The task was to identify, among 9 crystals that contain arsenic, a crystal with a density of 3.350 g/cm³ ± 0.100 g/cm³. I calculated candidates one by one using r2SCAN in VASP.

The table below lists the mean atomic mass of each candidate, which was already known.

```
candidate      structure  mean atomic mass (u)
Ga2SbAs            P-6m2                 84.03
AlIn2Sb2As          F222                 95.84
Al8Ga2Sb5AsP4         C2                 58.15
Al5GaAs2N4          P31m                 34.21
AlGaAsN               Cm                 46.41
Ga4SbAsP2          P-42m                 67.19
Ca2Sc2As2C         P-6m2                 47.42
Al2InSbAs2          Imm2                 73.40
BaTaAsO2          P4/mmm                 85.04
```

Earlier results for crystals that contain arsenic show that those with a higher mean atomic mass mostly have a higher density. I use this to guide the choice.

I began with AlIn2Sb2As, whose density I calculated as 6.457 g/cm³. To bring the value down, I picked Ca2Sc2As2C, with a lower mean atomic mass (47.42 u), and got 3.373 g/cm³. With this result inside the tolerance, I have found the crystal, after two runs.